### Screening crystals of space group P-43m that contain selenium for a desired lattice parameter a

Which of 11 crystals of space group P-43m that contain selenium has a lattice parameter a of 5.4296 Å, within 0.0400 Å? The lattice parameter a is calculated with PBE in VASP 6.6.1, one candidate at a time. Known values of the mean atomic mass for the candidates are as follows.

| candidate | mean atomic mass (u) |
|---|---|
| Ge4Se3 | 75 |
| Mg4Se | 35 |
| ZnBe3Se4 | 51 |
| SeS4 | 41 |
| Be4Se | 23 |
| Zn4SeO3 | 49 |
| Zn3CdSe4 | 78 |
| Be4Se3 | 39 |
| Cd4SeS3 | 78 |
| AsSe4 | 78 |
| As4Se | 76 |

The choice is guided by earlier results for crystals of space group P-43m that contain selenium: in these, a higher mean atomic mass mostly accompanies a larger lattice parameter a.

1. Starting with Be4Se3, the result is 4.9443 Å.
2. The value lies below the target. The next candidate has a higher mean atomic mass: ZnBe3Se4, at 51 u, which gives 5.3554 Å.
3. Since the result is too low, Ge4Se3 is chosen next for its higher mean atomic mass of 75 u. The result is 5.5483 Å.

Status: no match. Wanted mean atomic mass: between 51 u and 75 u, as inferred from the results so far and the search rule. Untried candidates in that range: none. Closest result: ZnBe3Se4, 5.3554 Å.